For Pd (fcc), the pressure is sought at which the shortest interatomic distance equals 2.680 Å to within 0.005 Å. Each run uses LDA in the unnamed plane-wave code. Calculations are available only at -2, -1, 0, 0.9, 2.1, 9, 15, 22.5 and 30 GPa.

A first calculation at 0 GPa gives 2.715 Å. Given that pressure usually brings the atoms closer together and that the present value is too high, the next run uses 0.9 GPa. Its result is 2.712 Å. A straight line through the last two runs reaches the target at about 10.50 GPa. The nearest available setting is 9 GPa, which gives 2.682 Å. The result lies within the tolerance, so the search stops here.